This section describes a search among 12 films that contain molybdenum for a surface energy of 3.18 J/m², within a tolerance of 0.05 J/m². Each candidate was calculated in turn with PBEsol as implemented in VASP.

From earlier calculations, the mean nearest-neighbour distance of each candidate is known. We list these values here.

```
candidate           crystal structure    film  mean nearest-neighbour distance (Å)
Ni4WMo(100)                      C2/m  15.2 Å                                2.511
Ru3Mo(0001)                  P6_3/mmc   4.3 Å                                2.502
NaMoSO(11-20)                     R3m   6.1 Å                                2.150
MgFeCuMo(110)                    P4mm   5.6 Å                                2.520
W2MoN3(11-20)                   P-6m2   7.1 Å                                2.101
Ir3Mo(111)                 Cu3Au type   4.4 Å                                2.570
FePt2Mo(110)                   P4/mmm   5.7 Å                                2.648
AlMoB(001)                       Cmcm   7.7 Å                                2.141
W3Mo2(010)                       Fmmm   8.9 Å                                2.664
MoSi2(0001)                    P6_222   4.4 Å                                2.498
TiMoC(100)                      I-4m2   6.3 Å                                2.024
Co2NiMo2Si4(11-20)               P3m1   3.7 Å                                2.275
```

Earlier results for films that contain molybdenum show that those with a larger mean nearest-neighbour distance mostly have a higher surface energy. We use this to guide the choice of candidates. A first calculation for NaMoSO(11-20) gives 0.40 J/m². Since the result is too low, we moved to a larger mean nearest-neighbour distance and calculated W3Mo2(010) (2.664 Å), obtaining 3.37 J/m². Fitting a straight line to the last two results gives a mean nearest-neighbour distance of about 2.631 Å for the target. The next candidate is FePt2Mo(110) (2.648 Å), the nearest one remaining, which gives 2.80 J/m². Taken together, the results so far and the rule that guided the search place the wanted crystal at a mean nearest-neighbour distance between 2.648 Å and 2.664 Å. None of the candidates not yet computed falls within this interval, so the search ends here. The closest result was obtained for W3Mo2(010), at 3.37 J/m².